# Finding the biaxial strain in the (0001) plane that gives CdAs2O6 (P-31m) a target mean nearest-neighbour distance

This section finds the biaxial strain in the (0001) plane that gives CdAs2O6 (P-31m) a mean nearest-neighbour distance of 1.928 Å. The tolerance is 0.002 Å. PET-OMAD-S calculations in UPET are used. The available settings are 0, +1, +2 and +3 %. No other settings can be run.

The search begins at 0 %, which gives 1.916 Å. The value so far is too low. Since stretching a crystal usually moves its atoms apart, the next setting is +1 %. It gives 1.924 Å.

The step helped but was not enough. A run further on, at +2 %, gives 1.933 Å. The target of 1.928 Å lies between the results for +1 % and +2 %, which are neighbouring settings. Neither result is within the tolerance. The closest is +1 %, with 1.924 Å. A straight line between the two results reaches the target at about +1.4 %.

Runs, in the order they were made:

| strain (%) | mean nearest-neighbour distance (Å) |
|---|---|
| 0 | 1.916 |
| 1 | 1.924 |
| 2 | 1.933 |